**Screening of crystals that contain manganese for a target maximum zone-centre phonon frequency without LO shift**

For 12 crystals that contain manganese, the maximum zone-centre phonon frequency without LO shift is computed one by one with PBE using VASP 6.6.1, until a value of 205.8 cm⁻¹ within 9.0 cm⁻¹ is found.

Known values of the mean atomic mass are given for all candidates in the following table.

| candidate | structure | mean atomic mass (u) |
|---|---|---|
| NbMnAlCo | F-43m | 58 |
| HfMn | WC type | 117 |
| MnCdSe2 | P3m1 | 81 |
| Li2MnCoP2 | P-4m2 | 32 |
| MnGaPt2 | Heusler | 129 |
| TaMnAlCo | F-43m | 80 |
| Ta2VMn | P2/m | 117 |
| CaMn2Sb2 | P-3m1 | 79 |
| MnCdS2 | R3m | 58 |
| MnPdSb | half-Heusler | 94 |
| Ba2MnMoO6 | Fm-3m | 52 |
| Mn3Pt | Cu3Au type | 90 |

For crystals that contain manganese, a lower maximum zone-centre phonon frequency without LO shift has mostly been found together with a higher mean atomic mass in earlier results, and candidates are chosen on this basis.

The first candidate is Ba2MnMoO6, and its maximum zone-centre phonon frequency without LO shift comes out as 610.0 cm⁻¹. Since the result is too high, a higher mean atomic mass is required. The candidate MnGaPt2 (129 u) gives 205.5 cm⁻¹. This crystal is accordingly taken as the one that was looked for, and no further crystals are examined.